Calculations with PBE in GPAW are used to find, among 15 films with (11-20) faces, a crystal with a surface energy of 2.6 J/m², within 0.1 J/m². The candidates are treated one at a time. Previous calculations have established the mean nearest-neighbour distance of each candidate. The table below presents these values.

| candidate | crystal structure | film | mean nearest-neighbour distance (Å) |
|---|---|---|---|
| NaSn2As2(11-20) | R-3m | 8.1 Å | 2.745 |
| TiInAs2(11-20) | P3m1 | 8.4 Å | 2.577 |
| Ba2SO(11-20) | P3m1 | 6.9 Å | 2.605 |
| TiNbAlC(11-20) | P-6m2 | 6.2 Å | 2.232 |
| Li3ZnSn(11-20) | R3m | 9.1 Å | 2.704 |
| Si2Ge3Pb(11-20) | P3m1 | 8.3 Å | 2.478 |
| CoAuAs2(11-20) | P-3m1 | 7.7 Å | 2.402 |
| AlGa2Sb2As(11-20) | P3m1 | 6.5 Å | 2.581 |
| CdS(11-20) | wurtzite | 6.3 Å | 2.498 |
| CoCu(11-20) | R-3m | 6.2 Å | 2.412 |
| MoP(11-20) | WC type | 11.4 Å | 2.431 |
| PdRuSi4(11-20) | R-3m | 8.1 Å | 2.433 |
| HgCdTe2(11-20) | R3m | 9.4 Å | 2.807 |
| Cd2SeS(11-20) | P3m1 | 8.6 Å | 2.539 |
| MgB2(11-20) | P6/mmm | 4.6 Å | 1.914 |

In selecting candidates, use is made of the observation, based on earlier results for films with (11-20) faces, that a larger mean nearest-neighbour distance is mostly associated with a lower surface energy.

For AlGa2Sb2As(11-20), the first crystal considered, the surface energy comes out as 0.5 J/m². This value is too low, so a crystal with a smaller mean nearest-neighbour distance is considered next: MgB2(11-20), whose mean nearest-neighbour distance is 1.914 Å. It gives 2.5 J/m². As this value is within the tolerance of the target, the search is concluded, and this crystal is the one sought.